To find out at which biaxial strain in the (001) plane the band gap of SnBr2 (Pnma) equals 3.052 eV within 0.005 eV, a series of HSE06@PBE runs was made in GPAW. Before these calculations, all structures had been relaxed with rev-vdW-DF2. Runs exist for -3.6, -2.4, -1.2 and 0 % and for no other settings.

The search begins at 0 %, with a result of 3.063 eV. An extreme setting was tried first. The value there is too high. Only one direction is left open. Setting −2.4 % is run next. It yields 3.006 eV.

The target lies between the results at −2.4 % and 0 %, so the next run is at −1.2 %, in between. It gives 3.036 eV. The search ends without a match. The target of 3.052 eV falls between the results for −1.2 % and 0 %, two neighbouring settings, and neither comes close enough. The nearest is 0 % at 3.063 eV, and a linear estimate puts the target at about −0.5 %.